The share of P replaced by Sb at which the density of BP (zinc blende) reaches 6.20 g/cm³, within 0.20 g/cm³, is sought. It is determined by calculations with PET-OMAD-S in UPET. No settings other than 0, 25, 50, 75 and 100 % are available for runs.

At 75 %, a value of 5.70 g/cm³ is obtained.

The value is below the target, and the direction of change is not yet known, so 100 % is tried next. It gives 6.18 g/cm³.

The target of 6.20 g/cm³ is thus reached within the tolerance, and the search ends here.